The task: find the pressure at which Pd2PbO3 (Cmmm) has a density of 10.3 g/cm³, to within 0.1 g/cm³. We compute with PBEsol in VASP 6.6.1. The set of possible settings consists of 0, 4, 8 and 12 GPa and nothing in between.

The first run, at 0 GPa, gives 8.9 g/cm³. We know that pressure raises the density. With the current value too low, this points to 8 GPa, which yields 9.9 g/cm³. A linear estimate puts the target at about 11.2 GPa. The closest available setting is 12 GPa, which yields 10.3 g/cm³. With this run the target 10.3 g/cm³ is met within the tolerance. The search is complete after three runs.